Crystals of space group R-3m with a prescribed minimum direct gap

A minimum direct gap of 1.65 eV, within 0.10 eV, is sought among 9 crystals of space group R-3m, calculating the candidates one by one with r2SCAN in the unnamed code.

The table gives the known mean atomic mass of each candidate.

```
candidate   mean atomic mass (u)
Cs2Ge2O3                    65.6
YSc2Ga2N5                   38.8
Mg3ZnSn2O8                  36.0
Cs2IBr                     118.2
AgGaS2                      60.4
Sc4AlN5                     27.7
SnPb6Se7                   136.8
Mg3ZnGe2O8                  29.4
Mg3ZnSi2O8                  23.0
```

Earlier results for crystals of space group R-3m show that those with a higher mean atomic mass mostly have a smaller minimum direct gap. The choice of candidate follows this rule.

Starting with YSc2Ga2N5, the result is 1.97 eV.

Since the result is too high, AgGaS2 is taken next, with its higher mean atomic mass of 60.4 u. It gives 1.70 eV.

This crystal matches the target, and the search ends here.